The task was to find the share of N replaced by As that brought the lattice parameter a of GaInN2 (Pmc2_1) to 3.792 Å, within 0.040 Å. Each run was a PBEsol calculation done in the unnamed plane-wave code. We restricted ourselves to 0, 25, 50, 75 and 100 %, because no calculations could be carried out at any other setting.

As a starting point we chose 75 %. The result was 3.942 Å. The value was above the target, but a single run did not show the direction to move in. We tried 25 % next and got 3.411 Å. A linear estimate from the last two runs put the target near 61 %. We used 50 %, the closest setting we could take, and obtained 3.807 Å. That result fell within the tolerance of the target, and we ended the search after three runs.